The aim is to find which of 12 crystals of three elements has a maximum zone-centre phonon frequency without LO shift of 533.7 cm⁻¹, within 20.0 cm⁻¹, calculating one candidate at a time with PET-OMat-S in UPET 0.3.1.

The mean atomic mass is already known for each candidate and is listed below.

```
candidate  structure  mean atomic mass (u)
EuPbTe2         R-3m                153.59
ZrNbNi2           Pm                 75.38
Ga2PN           P3m1                 46.11
TiSiC2            Pm                 24.99
Zr3Ta3Pb4       Amm2                164.53
CrFeSb2        P-3m1                 87.84
CdHgS2          P3m1                 94.28
Li2MgPb     P6_3/mmc                 61.35
MoTe2O9       P4/mmm                 41.26
Ti2NiMo       P4/mmm                 62.59
CdBi2O6        P-31m                 69.60
CaFe2P2       I4/mmm                 42.74
```

Guiding the choice is a rule from earlier results for crystals of three elements: as mean atomic mass rises, maximum zone-centre phonon frequency without LO shift mostly falls.

A first calculation on MoTe2O9 yields 824.0 cm⁻¹.

Since the result is above the target, CdHgS2 is chosen next for its higher mean atomic mass of 94.28 u. Its result is 274.0 cm⁻¹.

From the last two results, a straight line points to a mean atomic mass of about 69.24 u. Closest to that is CdBi2O6, with 69.60 u, which gives 533.6 cm⁻¹.

That matches 533.7 cm⁻¹ closely enough, so the search stops after three runs.